Setting the pressure for a target density in LiZnP (half-Heusler)

Calculations with PBEsol in VASP are used to find the pressure at which the density of LiZnP (half-Heusler) comes to 4.157 g/cm³, within 0.030 g/cm³. The available runs cover 0, 3, 6, 9 and 12 GPa and nothing in between.

Starting from 12 GPa, the calculation gives 4.274 g/cm³. The value so far is too high. Since pressure raises the density, the next setting to try is 6 GPa, which gives 4.039 g/cm³. Drawing a straight line through the last two points puts the target near 9.0 GPa. The closest setting we can use is 9 GPa, and it yields 4.161 g/cm³. With 4.161 g/cm³ at 9 GPa, the target is reached, after three runs.